**Finding the pressure at which SrHfCu2Sb4 (P4mm) reaches a target mean nearest-neighbour distance**

This section asks which pressure gives SrHfCu2Sb4 (P4mm) a mean nearest-neighbour distance of 2.8483 Å, within 0.0030 Å, and answers it with PBE calculations in Quantum ESPRESSO 7.5. Calculations can be done at 0, 2, 4 and 6 GPa and at no other setting.

The first run, at 0 GPa, gives 2.8880 Å. It is known that pressure usually brings the atoms closer together. With the current value too high, the search continues at 4 GPa, which yields 2.8504 Å. This agrees with 2.8483 Å to within the tolerance, and the search is complete.